### A search over crystals of space group P3m1 for a given minimum optical phonon frequency

Calculations with PET-OMat-S in UPET are used to identify which of 12 crystals of space group P3m1 has a minimum optical phonon frequency of 17.7 cm⁻¹, to within 2.0 cm⁻¹. They are done one candidate at a time. For each candidate, the bulk modulus has already been calculated. These values are collected in the following table.

| candidate | bulk modulus (GPa) |
|---|---|
| MnZnCd2O4 | 100 |
| Mg2ZnCdO4 | 109 |
| MgHg3Te2Se2 | 37 |
| Co10NiPd | 161 |
| MgZn3Te2Se2 | 44 |
| Ge11Pb5 | 42 |
| V8Al2C3N3 | 211 |
| HfTa3Al2C2 | 173 |
| CdCo3O4 | 113 |
| Zn2BeSeS2 | 69 |
| Si4GeC | 93 |
| MgCd2Te2Se | 37 |

The choice is guided by earlier results for crystals of space group P3m1, which show that those with a higher bulk modulus mostly have a higher minimum optical phonon frequency.

For HfTa3Al2C2, taken first, the result is 57.0 cm⁻¹.

The value is above the target, which points to a lower bulk modulus. Accordingly, Zn2BeSeS2 (bulk modulus 69 GPa) is calculated and gives 54.7 cm⁻¹.

Since the value lies above the target, MgHg3Te2Se2 follows, with its lower bulk modulus of 37 GPa. It yields 12.6 cm⁻¹.

The last two results indicate, by a linear estimate, a bulk modulus of roughly 41 GPa. Among those left, Ge11Pb5 with 42 GPa is nearest, and its result is 18.1 cm⁻¹.

The search ends with Ge11Pb5: its value of 18.1 cm⁻¹ meets the target, after four runs in total.